Search for the share of As replaced by C that sets the lattice parameter b of Ga3InSbAs3 (Cm)

We determine, with PET-OMat-S calculations in UPET, the share of As replaced by C that brings the lattice parameter b of Ga3InSbAs3 (Cm) to 4.2167 Å within 0.0070 Å. The available settings are limited to 0, 5.56, 8.33 and 16.67 %.

A first calculation at 16.67 % gives 4.1093 Å. Settings on only one side remain after the first run, at an extreme setting, returned a value that is too low. Running 8.33 % next gives 4.1765 Å. A linear estimate from the last two runs places the target near 3.3 %. The closest setting that can be run is 5.56 %, and it gives 4.1975 Å. The value moved toward the target without reaching it. A run further on, at 0 %, gives 4.2349 Å. None of the available settings gives a result within the tolerance. The target 4.2167 Å lies between the results of the neighbours 0 % and 5.56 %. The closer one is 0 %, at 4.2349 Å. A linear estimate places the target at about 2.7 %.